Our question concerns CdSnO3 (R32): which biaxial strain in the (11-20) plane yields a volume per atom of 13.056 Å³ within 0.020 Å³? We proceed by running PBEsol calculations in VASP 6.6.1. Calculations are available only at -1.6, -0.8, 0, +0.8 and +1.6 %, so the answer has to be one of these settings.

Starting at 0 %, we find 12.963 Å³. The value so far is too low. Since stretching a crystal usually gives it more volume, the next setting to try is +0.8 %, which gives 13.062 Å³. The result is therefore acceptable and no further runs are needed.